Al9Pt2 (P2_1/c): finding the biaxial strain in the (001) plane for a given mean nearest-neighbour distance

Find the biaxial strain in the (001) plane that brings the mean nearest-neighbour distance of Al9Pt2 (P2_1/c) to 2.562 Å within 0.001 Å. Calculations use PBEsol in VASP 6.6.1. Calculations can only be run at the following settings: 0, +0.75, +1.5 and +2.25 %.

At 0 % the result is 2.553 Å.

At present the value is too low. It is known that stretching a crystal usually moves its atoms apart, so the search moves to +1.5 %. This gives 2.569 Å.

A straight line through the two latest results meets the target near +0.84 %, so the next run is at +0.75 %: 2.562 Å.

The result agrees with the target of 2.562 Å within the tolerance, so no further runs are needed.

The following table sets out each run in turn, in the order in which the calculations were made.

```
strain (%)  mean nearest-neighbour distance (Å)
0                                         2.553
1.5                                       2.569
0.75                                      2.562
```